Which of 13 crystals of two elements has a Young's modulus of 391 GPa, within 10 GPa? The Young's modulus is calculated with PBE in CP2K, one candidate at a time.

Earlier calculations give the mean nearest-neighbour distance of each candidate:

| candidate | mean nearest-neighbour distance (Å) |
|---|---|
| NiMo3 (Cu3Au type) | 2.743 |
| BaSi2 (P4_332) | 2.774 |
| InI (CsCl type) | 3.687 |
| NbMo (CsCl type) | 2.803 |
| AgAu (P4/mmm) | 2.901 |
| NbAs (WC type) | 2.646 |
| PbS (rock salt) | 3.008 |
| TaSi (Cmmm) | 2.594 |
| Zn3Au (Cu3Au type) | 2.799 |
| SiC (R-3m) | 1.764 |
| HfGe (rock salt) | 2.720 |
| CoSi (P2_13) | 2.317 |
| SiGe3 (P-6m2) | 2.444 |

For crystals of two elements, earlier results link a larger mean nearest-neighbour distance to a lower Young's modulus in most cases, which helps pick the next candidate.

The search starts with PbS, which gives 78 GPa. Too low. Next comes SiC, with a smaller mean nearest-neighbour distance of 1.764 Å. Result: 387 GPa. That matches 391 GPa within the tolerance. The search stops after two runs.